The aim is the pressure at which HfTiSn2O6 (I4mm) has a lattice parameter c of 8.20 Å (tolerance 0.02 Å). Runs were done with PBEsol in SIESTA 5.4.2. The setting can only take the values 0, 4, 8 and 12 GPa.

The initial calculation at 0 GPa gives 8.38 Å. The last value is too high, and pressure usually shortens the lattice parameters. The next setting is therefore 8 GPa, with a result of 8.11 Å. A straight line through the last two runs hits the target at about 5.3 GPa. The nearest available setting is 4 GPa, which gives 8.21 Å. The target was 8.20 Å, and this result is within the tolerance, which ends the search.